### Finding a crystal with a given volume per atom among crystals that contain aluminium

Take 11 crystals that contain aluminium. We look for a volume per atom of 11.36 Å³, with a tolerance of 0.60 Å³. We calculate one crystal after another with PBEsol in VASP.

Each candidate comes with a known mean atomic mass. The table shows these values.

```
candidate,mean atomic mass (u)
Y5AlN6 (P-6m2),46.30
AlIn2SbAs4 (P3m1),84.76
YAlGa2N4 (P-42m),38.92
Sc2AlInSe6 (R3),70.55
MgZrAl2O6 (Imm2),26.55
TiAlCo (I4mm),44.59
NbAlO4 (P2_12_12),30.65
ScAlN2 (R3m),24.99
TaAl2Ni (I4/mmm),73.40
AlCuSn2P4 (I-4),56.48
V3Al3As8 (P-6),59.51
```

For crystals that contain aluminium, a higher mean atomic mass mostly goes with a larger volume per atom. That is what earlier results show. So it guides which candidate we pick.

Take Sc2AlInSe6 first. It gives 23.28 Å³. Too high. We move to NbAlO4, whose mean atomic mass is lower at 30.65 u. That gives 10.14 Å³. Use the last two results for a linear estimate. It gives a mean atomic mass near 34.35 u. The best match left is YAlGa2N4, at 38.92 u, which gives 12.61 Å³. Start with the rule that guided the search. Combined with our results, it says the mean atomic mass should lie between 30.65 u and 38.92 u. Then compare that with the candidates still untried. There is no overlap. The nearest we came was 10.14 Å³, for NbAlO4. So we stop here without finding the crystal we wanted.